This section records a search for the share of Ta replaced by W that brings the volume per atom of TaC (rock salt) to 11.100 Å³, with a tolerance of 0.040 Å³. All runs use r2SCAN in the unnamed plane-wave code. Calculations are available only at the following settings: 0, 25, 50, 75 and 100 %.

Starting at 75 %, the result is 10.555 Å³. The value is too low. As a single run gives no direction, a second is made at 50 %, giving 10.732 Å³.

The change was in the right direction but too small. Going on to 25 % gives 10.921 Å³. A linear estimate from the last two runs puts the target at about 1 %. The closest setting available is 0 %, and it gives 11.105 Å³. This value is acceptable, being within the tolerance, and the search concludes with four runs in all.